The aim is the strain along [100] under uniaxial stress that brings the transverse strain of AlGa3AsP3 (Amm2) to 0.57 %, within 0.06 %. Calculations with GFN1-xTB in tblite 0.8.0 answer this. Computations were restricted to -2.4, -1.2, +1.2 and +2.4 %.

Starting at +1.2 %, the result is -0.33 %. The current value is too low, and a crystal that is stretched in one direction usually shrinks across it. Accordingly, -1.2 % is tried next and yields 0.31 %. A straight line through the last two runs reaches the target at about -2.2 %. The nearest available setting, -2.4 %, gives 0.61 %. This meets the target within tolerance, which ends the search.